## A target band gap among crystals that contain lead

Among 11 crystals that contain lead, we looked for one with a band gap of 2.332 eV, allowing 0.090 eV, and evaluated the candidates one by one with PW91 in GPAW. Each structure was first relaxed with PBE, and these calculations started from the result.

Below, each candidate is shown with its known mean atomic mass.

```
candidate      structure  mean atomic mass (u)
ZrTiPb2O6           I4mm                 64.95
ZnPbTeSe             R3m                119.79
HgPbS2              P3m1                117.98
Ba2SnPbAs2I2        Pmm2                125.53
Si3Ge4SnPbC           Cm                 71.27
TaPb2BiO6           I4/m                 90.03
Pb2TeS              C2/m                143.51
ZrTiPb2O6           Pmm2                 64.95
ZrSnPb2O6          Fm-3m                 72.03
Sr4Hf4Pb4BiAs         P1                155.51
Pb8Te3Se4S          P3m1                149.27
```

Since crystals that contain lead with a higher mean atomic mass have mostly shown a smaller band gap in earlier results, the candidates are chosen with this in mind.

The first candidate is Ba2SnPbAs2I2, whose band gap comes out as 0.000 eV. Since the result is too low, we chose ZrTiPb2O6 (I4mm), whose mean atomic mass is lower at 64.95 u, and obtained 2.277 eV. This lies within the tolerance around the target of 2.332 eV, so this crystal is the one sought, found after two runs.